## The density across crystals of space group P2: looking for a given value

Which of 9 crystals of space group P2 has a density of 6.512 g/cm³, within 0.200 g/cm³? To find out, I calculated the density for one candidate at a time. I used MACE-MPA-0 in MACE 0.3.16.

For all candidates, the mean atomic mass is already available. The following table lists it.

| candidate | mean atomic mass (u) |
|---|---|
| ZrHf2SiO8 | 50.36 |
| Y2TaNbO8 | 48.30 |
| SiGeSnPbO8 | 46.22 |
| LuYTaNbO8 | 55.48 |
| WSiGeO6 | 42.28 |
| LaYNb2O8 | 45.13 |
| Na6BiSbO8 | 37.29 |
| Li2ZnSi2O6 | 21.04 |
| Zr2TiSi3O12 | 28.14 |

Earlier results for crystals of space group P2 show a trend. Those with a higher mean atomic mass mostly have a higher density. We use this to guide the choice.

I started with WSiGeO6. The calculation gives 4.018 g/cm³. This is too low. The next choice is ZrHf2SiO8, which has a higher mean atomic mass of 50.36 u. Its result is 6.477 g/cm³. The target of 6.512 g/cm³ is met within the tolerance. The search over crystals took two runs.